# Dependence of the electron affinity of InN (zinc blende) on thickness of a film with (110) faces

The thickness of a film with (110) faces is sought at which InN (zinc blende) has an electron affinity of 4.90 eV, with a tolerance of 0.03 eV. Calculations with PBEsol in GPAW decide the question. Only the settings 3.5, 7.1, 10.6 and 14.1 Å can be computed.

The first run, at 3.5 Å, gives 4.33 eV. An extreme setting was used first and gave a value below the target. The search is thus confined to the settings on the opposite side, of which 7.1 Å is taken next. It yields 4.69 eV. Right direction, insufficient step. Next run at 10.6 Å: 4.84 eV. The last step fell short of the target. A run further along, at 14.1 Å, yields 4.92 eV. The result lies within the tolerance, so the search ends here.